Here we search for one setting. What strain along [001] under uniaxial stress brings the mean nearest-neighbour distance of B4SbAsP2 (Pmm2) to 2.022 Å? We accept any result within 0.001 Å. The runs use VASP with PBEsol. Runs are possible at -1, 0, +1 and +2 %, and at no other setting.

Run one, at 0 %, gives 2.024 Å. Physics tells us that stretching a crystal usually moves its atoms apart. The value is too high, so we step to −1 %. The result is 2.021 Å. That is within the tolerance, so the search ends.